# Searching crystals that contain magnesium for a given volume per atom

Task: among 15 crystals that contain magnesium, find one with a volume per atom of 33.53 Å³, within 0.60 Å³. The volume per atom is calculated one candidate at a time with WC in GPAW.

For all candidates, the mean atomic mass is available beforehand:

```
candidate             mean atomic mass (u)
Mg8SiGe3 (Pm-3m)                     36.70
MgBeC (half-Heusler)                 15.11
Na2Mg3P2S (P4/mmm)                   26.61
MgCd2Se3 (P3m1)                      81.01
Mg3Sb2 (P-3m1)                       63.29
MgCd2Te3 (P3m1)                     105.32
MgZnCdS3 (P3m1)                      49.71
MgAl3Si8 (R-3m)                      27.49
Mg2Si (antifluorite)                 25.56
MgP4 (P2_1/c)                        29.64
MgCd2S3 (P3m1)                       57.55
Mg2Cd2SeS3 (Amm2)                    56.07
MgZnO2 (P3m1)                        30.42
MgAu3 (Cu3Au type)                  153.80
LiMg2Tl (Heusler)                    64.98
```

In earlier results on crystals that contain magnesium, mean atomic masses and volumes per atom mostly rise together: a higher mean atomic mass, a larger volume per atom. That guides the choice.

1. Starting with Mg2Si gives 21.15 Å³.
2. To bring the value up, the next candidate has a higher mean atomic mass: MgCd2Te3 (105.32 u). It returns 33.73 Å³.

Done in two runs: this crystal is the one that was looked for.